# Finding the share of Cd replaced by Mg at which CdF2 (fluorite) reaches the wanted volume per atom

We look for the share of Cd replaced by Mg at which CdF2 (fluorite) has a volume per atom of 11.784 Å³, within 0.100 Å³. All runs use PBEsol in CP2K. The available settings are limited to 0, 25, 50, 75 and 100 %.

The first run, at 75 %, gives 11.102 Å³.
The value is too low, but a single run cannot tell which way to move. At 100 % we get 10.285 Å³.
The last two runs, joined by a straight line, point to about 54 %. The nearest setting available is 50 %, which gives 11.816 Å³.
That lies within tolerance of the target of 11.784 Å³. The search ends after three runs.